Which biaxial strain in the plane normal to [001] brings the band gap of KF (rock salt) to 6.06 eV? We accept anything within 0.01 eV. To find out, we run PBE in the unnamed code. The catch is that runs exist for -2.5, -2, -1.5, -1, -0.5, 0, +0.5, +1, +1.5, +2, +2.5 and +3 % and for nothing in between.

The first run is at 0 %. It gives 5.96 eV. This falls short. One run cannot show the direction, so we check −1.5 %. It gives 6.06 eV. That result falls inside the tolerance. The search ends here, with two runs in total.